Target band gap for Zn2SeS (P3m1): search over strain along [0001] under uniaxial stress

For Zn2SeS (P3m1), the strain along [0001] under uniaxial stress giving a band gap of 1.46 eV within 0.01 eV is located by calculations with PBEsol in VASP. Calculations are available only at the following settings: -2.25, -1.5, -0.75 and 0 %.

A first calculation at −0.75 % gives 1.50 eV. The value is too high. One run does not indicate the direction, so a second run follows at −2.25 %, giving 1.57 eV.

A linear estimate based on the last two runs points to about +0.11 %, and the nearest available setting, 0 %, yields 1.46 eV. The deviation from the target is within the tolerance. The search therefore ends.